### Screening crystals of space group P1 by density

Goal: among 15 crystals of space group P1, find one with a density of 19.7 g/cm³, within 0.2 g/cm³. Density is calculated one candidate at a time with PBE in VASP 6.6.1.

Mean atomic mass, already available, per candidate:

| candidate | mean atomic mass (u) |
|---|---|
| N | 14.01 |
| V3Al13 | 31.47 |
| Na16H | 21.70 |
| Be2SbP3 | 38.78 |
| CaO | 28.04 |
| BaH | 69.17 |
| MgSi6C6 | 20.38 |
| Au7Pt9 | 195.91 |
| In2S | 87.23 |
| Be3TeSe2 | 52.10 |
| MoSi7 | 36.57 |
| Mg3CdS4 | 39.20 |
| Na4MgCo2O6 | 25.39 |
| PrBe3Si | 39.21 |
| CuO | 39.77 |

Guide for the selection: in earlier results for crystals of space group P1, mean atomic masses and densities mostly rise together.

1. First candidate: Be3TeSe2. Density: 4.5 g/cm³.
2. Result too low. Next candidate Au7Pt9, mean atomic mass 195.91 u, higher than before. Result 19.7 g/cm³.

Target met. This crystal ends the search after two runs.